Goal: the biaxial strain in the (001) plane at which the volume per atom of SiSn (Imm2) reaches 27.7 Å³, within 0.1 Å³. Calculations with PBE in VASP answer this. Only the settings -1.2, 0, +1.2 and +2.4 % are available for runs.

Starting at +1.2 % gives 28.2 Å³. So far the result is too high, and stretching a crystal usually gives it more volume. The search therefore moves to -1.2 %, giving 27.4 Å³.

A straight line through the last two results meets the target at about -0.3 %, so we run at the nearest available setting, 0 %, and get 27.8 Å³. With 27.8 Å³ at 0 %, the target is met after three runs.